### Pressure and the change in volume per atom of CaTi2PbO6 (P4mm)

The target was a change in volume per atom of -10.312 %, within 0.300 %, for CaTi2PbO6 (P4mm), to be reached by choosing the pressure. The calculations were done with PBE in VASP. No runs were possible at settings other than 2.5, 5, 7.5 and 10 GPa.

The starting point was 10 GPa, where the value came out as -13.409 %.
Starting from an extreme setting gave a value that was too low. With every remaining setting on one side, 7.5 GPa was tried next, and the result was -12.009 %.
A straight line through the last two runs reached the target at about 4.5 GPa. The nearest available setting was 5 GPa, which gave -10.266 %.
This met the target within the tolerance. In all, three runs were made.